The aim is to find the pressure at which CoSi2 (fluorite) has a mean nearest-neighbour distance of 2.28 Å, within 0.01 Å. The mean nearest-neighbour distance is calculated with PBE in Quantum ESPRESSO. Only the settings 0, 3, 6 and 12 GPa are accessible to the calculations.

A first calculation at 0 GPa gives 2.32 Å.
So far the result is too high. It is known that pressure usually brings the atoms closer together. The next setting is therefore 3 GPa, and it yields 2.31 Å.
The last two runs define a straight line that meets the target at about 12.0 GPa. At 12 GPa, the nearest setting available, the result is 2.28 Å.
The result matches 2.28 Å within the tolerance. The search ends here.